At which strain along [001] under uniaxial stress does the mean nearest-neighbour distance of MnCuO2 (P-1) reach 1.8841 Å, within 0.0010 Å? Calculations with PBE in VASP answer this. We can compute results at -1.5, 0, +1.5 and +3 %, and at no other setting.

We start at -1.5 %. The result is 1.8630 Å.

The current result is too low. Because stretching a crystal usually moves its atoms apart, the search turned to +1.5 %, which gave 1.8754 Å.

A linear estimate from the last two runs points to about +3.6 %. We run the closest setting, +3 %, and get 1.8841 Å.

The value falls within the tolerance. The search took three runs in all.